Which thickness of a film with (100) faces gives KCdSb (P4/nmm) the wanted ionisation energy

The aim was to find the thickness of a film with (100) faces at which the ionisation energy of KCdSb (P4/nmm) reached 2.984 eV, within 0.020 eV. Calculations with r2SCAN in VASP were used. Runs were possible only at 4.8, 9.6, 14.4 and 19.2 Å.

A first calculation at 14.4 Å returned 3.330 eV. Too high, but one point did not fix the direction. A second run at 19.2 Å gave 3.338 eV. The direction was wrong, so the search turned to 9.6 Å, which gave 3.289 eV. Since the last step had not gone far enough, the search continued to 4.8 Å, which gave 2.977 eV. The result fell inside the tolerance, so no further runs were made. The search took four runs.

For reference, each run is listed below in order of execution.

```
thickness (Å)  ionisation energy (eV)
14.4                            3.330
19.2                            3.338
9.6                             3.289
4.8                             2.977
```